At which share of Pb replaced by Sn does LaPb3 (Cu3Au type) have a density of 10.291 g/cm³, within 0.100 g/cm³? Calculations with PBE in GPAW provide the answer. It is worth keeping in mind that the runs are limited to a fixed set of settings, namely 0, 33.3, 66.7 and 100 %.

We start at 100 % and obtain 7.367 g/cm³.

Since the first run, made at the end of the range, gave a value that was too low, every setting that could raise it lies on the same side. We take 33.3 % next and find 9.368 g/cm³.

The linear estimate from the last two runs is about 3 %. The nearest available setting is 0 %, and there the value is 10.297 g/cm³.

This agrees with the target within the tolerance, which concludes the search.

The runs described above are listed in the next table in the order in which they were made.

| share replaced (%) | density (g/cm³) |
|---|---|
| 100 | 7.367 |
| 33.3 | 9.368 |
| 0 | 10.297 |